# Determination of the thickness of a film with (100) faces at which Al4RuOs (C2/m) attains a specified work function

The question considered is which thickness of a film with (100) faces brings the work function of Al4RuOs (C2/m) to 3.113 eV, with a tolerance of 0.007 eV. It is answered by PBEsol calculations in ABINIT. Calculations are available only at the following settings: 4.2, 8.4, 12.5 and 16.7 Å.

At 16.7 Å, the initial calculation yields 3.089 eV. A value that is too low at the outermost setting leaves only one direction open. This was the outcome of the first run, and the search continued with 12.5 Å, which gave 3.098 eV.

The change was in the correct direction but too small, so the search continues to 8.4 Å, which gives 3.116 eV. As the result falls within the tolerance, the search is complete.